## Tuning the surface energy of Sc4InN5 (C2/m) through the thickness of a film with (100) faces

We vary the thickness of a film with (100) faces for Sc4InN5 (C2/m). The goal is a surface energy of 2.665 J/m², within 0.004 J/m². The calculations use MACE-MPA-0 in MACE 0.3.16. The runs are limited to 4.6, 9.2, 13.8 and 18.4 Å.

The first setting tried is 9.2 Å. It yields 2.748 J/m².

This value is too high. One run does not show which way to go. So we make a second run at 13.8 Å. It gives 2.750 J/m².

The last change made things worse. The next setting is 4.6 Å, on the opposite side. It yields 2.666 J/m².

This value is close enough to the target. No further runs are needed.